Volume per atom of TiTe2 (CdI2 type) as a function of strain along [1-100] under uniaxial stress

The aim is to find the strain along [1-100] under uniaxial stress at which TiTe2 (CdI2 type) has a volume per atom of 25.280 Å³, within 0.020 Å³. The volume per atom is calculated with PBE+D3(BJ) in VASP 6.6.1. Calculations are available only at -1.2, 0, +1.2 and +2.4 %.

The search begins at 0 %, with a result of 25.123 Å³. So far the value is too low. The next setting, +1.2 %, is chosen on the side indicated by the fact that stretching a crystal usually gives it more volume, and it gives 25.278 Å³. This meets the target: +1.2 %, with 25.278 Å³.